## Screening crystals that contain indium for a given effective hole mass

Using PBE in GPAW, calculate the effective hole mass of 16 crystals that contain indium one by one until one comes to 1.93 mₑ within 0.08 mₑ. All crystal structures had first been relaxed with PBEsol. From previous calculations, the band gap of each candidate is as follows.

```
candidate            band gap (eV)
AlGaInP3 (Imm2)              1.539
AlGa2InP4 (Amm2)             1.178
SrLiAl2InP4 (P-42m)          0.963
AlIn2AsP2 (I-4m2)            0.938
AlInAs2 (P-4m2)              0.718
YV2InO8 (I-4)                2.050
AlGa2In2As5 (P1)             0.459
Ga4InP5 (I-4)                1.639
InP (zinc blende)            0.713
InCd2AgS4 (Pmn2_1)           0.797
ScInCu2W4O16 (C2)            0.821
ScInN2 (P2/m)                1.606
AlGaIn2P4 (Pm)               1.040
Al3Ga2InAs4P2 (P1)           0.990
NbInO4 (Cmmm)                2.098
YAlIn2N4 (Pm)                0.761
```

For crystals that contain indium, a larger band gap has mostly gone with a larger effective hole mass in earlier results. This guides the choice here.

1. For Ga4InP5, taken first, the calculated effective hole mass is 0.20 mₑ.
2. Going to a larger band gap because the value is too low: NbInO4, band gap 2.098 eV, result 1.96 mₑ.

Match found: this is the crystal that was looked for. Search closed.